# Step by step: setting the lattice parameter a of Si3Sn (Fmm2) with the share of Si replaced by Ge

We look for the share of Si replaced by Ge at which Si3Sn (Fmm2) has a lattice parameter a of 4.0177 Å. A result within 0.0070 Å of this counts as a match. All runs use PBEsol in the unnamed code. The settings available to us are limited to 0, 33.3, 66.7 and 100 %, so the search has to stay within these values.

The first run, at 100 %, gives 4.1626 Å. With 66.7 %, the next run gives 4.0980 Å. We chose this setting because the first run, made at one end of the range, gave a value that was too high, which leaves only the settings on one side. The last two runs define a straight line, and that line reaches the target near 25 %. The closest setting on offer is 33.3 %. It gives 4.0397 Å. The value moved toward the target without reaching it. The next run goes further, to 0 %, and gives 4.0169 Å. This is close enough to the target of 4.0177 Å, so the search ends after four runs.